**Among crystals that contain phosphorus: which crystal has the Debye temperature we need**

Which of 11 crystals that contain phosphorus has a Debye temperature of 577.28 K, within 10.00 K? We calculate the Debye temperature with PET-OMAD-S in UPET 0.3.1, one candidate at a time. First, the volume per atom of every candidate. Earlier calculations give these values:

| candidate | structure | volume per atom (Å³) |
|---|---|---|
| Al2AsP | P2_1/m | 22.364 |
| GaInSbP | P3m1 | 26.847 |
| BaSrPI | R3m | 36.019 |
| Al3As2P | P3m1 | 22.047 |
| Ga2In2SbP3 | Cmm2 | 24.667 |
| AlGaIn4P6 | Cm | 23.592 |
| Al2In3SbP4 | Cm | 24.893 |
| Al3Ga2AsP4 | R3m | 20.797 |
| Al2AsP | P4/mmm | 17.003 |
| NbP | NiAs type | 15.562 |
| RuP2 | Pnnm | 14.284 |

We can lean on earlier results for crystals that contain phosphorus. In those, crystals with a larger volume per atom mostly had a lower Debye temperature. The choice follows this trend.

First candidate: NbP. Its Debye temperature is 526.15 K.

The result is too low. We move to a smaller volume per atom and take RuP2 (14.284 Å³). It gives 582.03 K.

The search is over after two runs: this crystal is the one we were looking for.